### Matching a desired elastic constant C44 among crystals of space group P-62m

Which of 8 crystals of space group P-62m has an elastic constant C44 of 120.80 GPa, within 3.00 GPa? To find out, the elastic constant C44 is calculated with PBE in the unnamed code, one candidate at a time.

For every candidate, the volume per atom is known from previous calculations, as the following table shows.

| candidate | volume per atom (Å³) |
|---|---|
| ZrHf5N6 | 11.841 |
| Ni6Sn2C | 12.551 |
| AlNi6Sn2 | 13.595 |
| Mg6Si2B | 17.823 |
| LiMgP | 15.904 |
| CaLiAs | 21.072 |
| Ta2WN3 | 11.363 |
| Zr12MnNiTe4 | 21.329 |

The choice is guided by a trend seen in earlier results for crystals of space group P-62m: those with a larger volume per atom mostly have a lower elastic constant C44. The search starts with Ta2WN3, which gives 149.23 GPa. That is too high, so the next candidate should have a larger volume per atom: AlNi6Sn2, with 13.595 Å³. It gives 45.28 GPa. On a linear estimate from the last two results, the target lies at a volume per atom near 11.973 Å³. ZrHf5N6, with 11.841 Å³, is the closest of the remaining crystals and gives 119.09 GPa. This result is close enough to the target of 120.80 GPa, which makes this crystal the one sought.